# Finding the number of layers at which SnS2 (CdI2 type) reaches the wanted band gap

We look for the number of layers at which SnS2 (CdI2 type) has a band gap of 1.421 eV, within 0.008 eV. All runs use optB86b-vdW in VASP. The crystal structures were relaxed beforehand with PBE+D3(BJ). The available settings are limited to 1, 2, 3 and 4 layers.

We start at 4 layers and obtain 1.351 eV. Result of the first run: too low, at the end of the range of settings. The search therefore continues on the one remaining side, with 2 layers, which gives 1.455 eV. With the target between 2 layers and 4 layers, the next run is at 3 layers, which gives 1.419 eV. This is close enough to the target, and the search ends after three runs.